This search targets a mean nearest-neighbour distance of 1.9659 Å (within 0.0020 Å) for Ga2O3 (R-3c), varying the biaxial strain in the (0001) plane. All runs use PET-OMat-S in UPET. Runs can be performed at -2.4, -1.2, 0, +1.2 and +2.4 %, but not at any intermediate setting.

Starting at 0 %, we obtain 1.9539 Å. So far the value is too low. We know that stretching a crystal usually moves its atoms apart, so the search continues with +2.4 % and obtains 1.9802 Å.

A straight line through the last two runs reaches the target at about +1.1 %. The nearest available setting, +1.2 %, gives 1.9665 Å. This matches the target of 1.9659 Å within the tolerance, so the search ends.